Ga2Cd3GeO8 (Cm): determination of the share of Cd replaced by Zn that yields a specified band gap

This section determines the share of Cd replaced by Zn required for Ga2Cd3GeO8 (Cm) to reach a band gap of 0.59 eV within 0.03 eV. All runs were performed in Quantum ESPRESSO at the PBE level. No settings other than 0, 33.3, 66.7 and 100 % are accessible in the calculations.

An initial calculation at 0 % resulted in 0.37 eV.

A value that was too low was obtained with the first run, which used an extreme setting. Settings on one side only are left to be tried. 33.3 % was run next and yielded 0.61 eV.

With this result inside the tolerance, the search was concluded after two runs.